This section searches 11 crystals of three elements for one with a volume per atom of 12.988 Å³, within 0.600 Å³, calculating one candidate at a time with MACE-MPA-0 in MACE 0.3.16.

Below, each candidate appears with its known mean atomic mass.

```
candidate                  mean atomic mass (u)
Ge3SnSe4 (Pm-3m)                           81.6
CaZn3O4 (P3m1)                             37.5
Zn3CdTe4 (R3m)                            102.4
MgCuO2 (I4_1/amd)                          30.0
CaCd2As2 (P-3m1)                           82.9
GdCoNi4 (Cmmm)                             75.2
DyTaO4 (P2/c)                              67.9
Ga3InAs4 (R3m)                             78.0
NdAlO3 (cubic perovskite)                  43.8
Pd3Pt3Si2 (Pmmm)                          120.1
CaAg4Bi2 (R-3m)                           127.1
```

Guiding the choice is a trend seen in earlier results for crystals of three elements: a higher mean atomic mass mostly goes with a larger volume per atom.

A first calculation, for GdCoNi4, yields a volume per atom of 13.818 Å³. For DyTaO4, chosen for its lower mean atomic mass of 67.9 u after a result that was too high, the calculation gives 12.600 Å³. With this crystal found, the search is complete after two runs.